At what strain along [0001] under uniaxial stress does the density of Ga5AsP2N2 (R3m) reach 4.812 g/cm³, to within 0.005 g/cm³? This is answered with a series of PBE calculations in VASP 6.6.1. The workflow supports runs at the following settings only: -2, -1, 0, +1 and +2 %.

The first run, at -1 %, gives 4.856 g/cm³. At this point the result is too high. It is known that stretching a crystal usually lowers its density, so the search moves to +1 %, obtaining 4.802 g/cm³. Since -1 % and +1 % bracket the target, 0 % is tried next and gives 4.829 g/cm³. Neither 0 % nor +1 % gives a result within the tolerance, although the target of 4.812 g/cm³ lies between their values and no setting exists between them. The best available is +1 % with 4.802 g/cm³. By straight-line interpolation, the target would be reached at about +0.6 %.